Screening films that contain niobium for a target density of states near the Fermi level

Which of 10 films that contain niobium has a density of states near the Fermi level of 0.76 states/eV per atom, within 0.01 states/eV per atom? The density of states near the Fermi level is calculated for one candidate at a time, with PBE in Quantum ESPRESSO.

Earlier calculations report the mean nearest-neighbour distance for all candidates. The values are collected in the following table.

| candidate | crystal structure | film | mean nearest-neighbour distance (Å) |
|---|---|---|---|
| Hf3TiNb2N6(100) | C2/m | 6.7 Å | 2.16 |
| TiNbCN(110) | P4/mmm | 8.8 Å | 2.09 |
| Zr2TiNbN4(010) | C2/m | 4.7 Å | 2.14 |
| Nb3Mo4(001) | C2/m | 14.2 Å | 2.71 |
| Nb5Sb4(001) | I4/m | 5.4 Å | 2.76 |
| NbW2Mo3(010) | Amm2 | 9.0 Å | 2.70 |
| NbW6(110) | C2/m | 8.8 Å | 2.64 |
| NbAl2Ru3(10-10) | P-3m1 | 7.5 Å | 2.58 |
| NbN(10-10) | NiAs type | 7.8 Å | 2.16 |
| NbB(001) | Cmcm | 9.5 Å | 2.07 |

Earlier results for films that contain niobium show a trend. Those with a larger mean nearest-neighbour distance mostly have a higher density of states near the Fermi level. We use this to guide the choice.

The search begins with Hf3TiNb2N6(100). Its density of states near the Fermi level is 0.42 states/eV per atom.

Since the value is too low, we move to a larger mean nearest-neighbour distance. The candidate is Nb5Sb4(001) (2.76 Å), which gives 0.76 states/eV per atom.

This is the crystal we were looking for. No more candidates are needed.